We are looking among 16 crystals that contain aluminium for one with a longitudinal speed of sound of 8.3 km/s, to within 0.2 km/s. Each candidate is calculated separately with MACE-MPA-0+D3(BJ) in MACE. The candidates and their known mean atomic mass are listed in the table below.

```json
[
  {"candidate": "AlAs", "structure": "zinc blende", "mean atomic mass (u)": 50.95},
  {"candidate": "YAlO3", "structure": "R32", "mean atomic mass (u)": 32.78},
  {"candidate": "AlGaIn8Sb10", "structure": "Cm", "mean atomic mass (u)": 111.64},
  {"candidate": "YAlO3", "structure": "C2/m", "mean atomic mass (u)": 32.78},
  {"candidate": "Sc8Al2GaInN12", "structure": "P-1", "mean atomic mass (u)": 31.93},
  {"candidate": "ZrZnAl2N4", "structure": "Pm", "mean atomic mass (u)": 33.32},
  {"candidate": "Al2GaBSb4", "structure": "Pm", "mean atomic mass (u)": 77.69},
  {"candidate": "Al3AsP2", "structure": "I-4m2", "mean atomic mass (u)": 36.30},
  {"candidate": "ZnAl4As4Se", "structure": "R3m", "mean atomic mass (u)": 55.20},
  {"candidate": "ScAlBi2O6", "structure": "P-6m2", "mean atomic mass (u)": 58.59},
  {"candidate": "AlGaCu2O4", "structure": "C2/m", "mean atomic mass (u)": 35.97},
  {"candidate": "AlSb", "structure": "wurtzite", "mean atomic mass (u)": 74.37},
  {"candidate": "Al2B3PN4", "structure": "Imm2", "mean atomic mass (u)": 17.34},
  {"candidate": "AlInO3", "structure": "R-3", "mean atomic mass (u)": 37.96},
  {"candidate": "Al3InO6", "structure": "Pc", "mean atomic mass (u)": 29.18},
  {"candidate": "La2ScAlO6", "structure": "R-3", "mean atomic mass (u)": 44.58}
]
```

Earlier results for crystals that contain aluminium show that those with a higher mean atomic mass mostly have a lower longitudinal speed of sound. We use this to guide the choice among the candidates.

We begin with AlGaCu2O4 and obtain 6.6 km/s.

Too low. The next candidate is Al2B3PN4, with a lower mean atomic mass of 17.34 u, and it gives 10.6 km/s.

Fitting a straight line to the last two results gives an estimated mean atomic mass of 28.05 u. Al3InO6, at 29.18 u, is the best match left. It yields 8.4 km/s.

This is close enough to the target of 8.3 km/s, and the search ends with this crystal after three runs.